# KLaO2 (R-3m): setting the volume per atom by biaxial strain in the (10-10) plane

At which biaxial strain in the (10-10) plane does the volume per atom of KLaO2 (R-3m) reach 17.84 Å³, within 0.05 Å³? We answer this with LDA calculations in VASP. Only the settings 0, +1.2, +2.4 and +3.6 % are available for runs.

The search begins at +2.4 %, with a result of 18.16 Å³. Stretching a crystal usually gives it more volume. With the value so far too high, the search continues at +1.2 %, which yields 17.86 Å³. This meets the target of 17.84 Å³ within tolerance, and the search ends after two runs in total.